We want the strain along a shortest lattice vector under uniaxial stress that brings the mean nearest-neighbour distance of CdSnSe2 (single layer) to 2.6247 Å, give or take 0.0004 Å. Calculations with r2SCAN, run in GPAW, are used to find it. Runs can only be done at 0, +0.75, +1.5 and +3 %. Nothing in between is available.

A first calculation at +1.5 % comes out at 2.6292 Å.

+0.75 % was chosen next because stretching a crystal usually moves its atoms apart and the last value was too high. It comes out at 2.6271 Å.

By a linear estimate the target sits at about -0.11 %, so the next run is at the nearest available setting, 0 %. Result: 2.6249 Å.

That is within the tolerance of the target, so the search stops here after three runs.

All runs so far, in the order they were made:

| strain (%) | mean nearest-neighbour distance (Å) |
|---|---|
| 1.5 | 2.6292 |
| 0.75 | 2.6271 |
| 0 | 2.6249 |